Calculations with MEAM in LAMMPS are used to determine the biaxial strain in the (001) plane at which Pd (fcc) has a mean nearest-neighbour distance of 2.6937 Å, within 0.0040 Å. Runs can be carried out at -3, -2, -1 and 0 %, and at no other settings.

At -3 %, the initial calculation yields 2.6675 Å. It is known that stretching a crystal usually moves its atoms apart. With the current value too low, the search therefore continues at -1 %, where the result is 2.7225 Å. From a straight line through the latest two points, the target is expected at about -2.0 %. The next run therefore uses -2 %, the closest available setting, and yields 2.6950 Å. The result is close enough to the target value of 2.6937 Å, so the search ends after three runs.